### Finding the pressure that gives In2Ag2Au3Sn3 (Pm) the wanted volume per atom

This page tracks a search: what pressure brings the volume per atom of In2Ag2Au3Sn3 (Pm) to 21.032 Å³, to within 0.070 Å³? The calculations use PBEsol in Quantum ESPRESSO. The workflow accepts only 0, 1.5, 3 and 6 GPa as settings, so the answer has to come from this list.

The first run, at 0 GPa, gives 21.810 Å³.

The current value is too high. Physics tells us that pressure lowers the volume per atom. On that basis we pick 1.5 GPa next and get 21.399 Å³.

A straight line through the last two points meets the target at roughly 2.8 GPa. At 3 GPa, the nearest setting, we get 21.039 Å³.

That is within the tolerance, so no further runs are needed.

For reference, the next table shows each run from this page in the order in which it was made.

```
pressure (GPa)  volume per atom (Å³)
0                             21.810
1.5                           21.399
3                             21.039
```